Reaching a wanted minimum direct gap in SrMgSe2 (R-3m) by adjusting the biaxial strain in the (0001) plane

We now ask at which biaxial strain in the (0001) plane the minimum direct gap of SrMgSe2 (R-3m) reaches 3.512 eV, to within 0.010 eV, and we answer this with calculations using HSE06@PBE in GPAW. Before these calculations were made, the crystal structures had been relaxed with a different method, PBEsol. We should keep in mind that runs are possible only at -2.25, -1.5, -0.75 and 0 %.

At 0 %, the first calculation gives a value of 3.301 eV.

A value that is too low at an end of the range tells us which way to go, since settings exist on one side only. The next step is −1.5 %, and this run gives 3.479 eV.

That step moved the right way yet fell short, so the next run is at −2.25 %, further along, and it yields 3.551 eV.

The neighbouring settings −2.25 % and −1.5 % give results on either side of the target of 3.512 eV, yet neither falls within the tolerance. The closer of the two is −1.5 %, with 3.479 eV, and a straight line between the two results would reach the target at about −1.84 %.